The goal is to find the biaxial strain in the (001) plane that brings the density of Zr3HfO8 (P1) to 6.93 g/cm³, with a tolerance of 0.02 g/cm³. Each run is a MACE-MPA-0+D3(BJ) calculation in MACE 0.3.16. In this exercise, calculations are limited to -4.5, -3, -1.5 and 0 %.

We start at 0 % and get 6.71 g/cm³. The current value is too low. We know that stretching a crystal usually lowers its density. That points to -3 % as the next setting, and it gives 6.93 g/cm³. This lies within the tolerance of the target, so no further runs are needed.